The search covers 12 crystals of space group R3m for a Young's modulus of 129 GPa ± 6 GPa. Each candidate is calculated separately with PBE in VASP. Earlier calculations provide the following volumes per atom for the candidates.

```
candidate  volume per atom (Å³)
CsKICl                     45.1
GaIn3SbP3                  27.3
Ga4SbAsP2                  23.8
MgHgS2                     24.9
Si6GeSn                    22.5
B4SbAsP2                   13.9
Ti2AlNi2P                  14.7
NaBiSeS                    26.0
MgHg4S5                    26.2
Mg4TeSe3                   28.7
MgPbTeSe                   28.2
Al4SbAsP2                  23.7
```

In earlier results for crystals of space group R3m, the volume per atom and the Young's modulus mostly move in opposite directions. A candidate with a larger volume per atom is therefore expected to have a lower Young's modulus.

Candidate one, GaIn3SbP3, yields 74 GPa. To raise the value, Si6GeSn (volume per atom 22.5 Å³, so smaller) is tried: 127 GPa. This is close enough to 129 GPa. The crystal sought has been found after two runs.